# Finding the strain along [001] under uniaxial stress that gives Si3Ge4Sn (P-4m2) the wanted transverse strain

I want to find the strain along [001] under uniaxial stress at which Si3Ge4Sn (P-4m2) has a transverse strain of 0.5 %, to within 0.1 %. The runs use r2SCAN in the unnamed code. The calculations can be set up at -1.6, -0.8, +0.8 and +1.6 %, and at no other settings.

First run: at +1.6 %, the value is -0.4 %. The value so far is too low. Since a crystal that is stretched in one direction usually shrinks across it, the next run moves to -0.8 %, which gives 0.2 %. A linear estimate from the last two points puts the target near -2.00 %. I run at -1.6 %, the closest setting, and get 0.5 %. With this result inside the tolerance, the search is complete after three runs.

For reference, here are all of these runs in the order they were carried out.

```
strain (%)  transverse strain (%)
1.6                          -0.4
-0.8                          0.2
-1.6                          0.5
```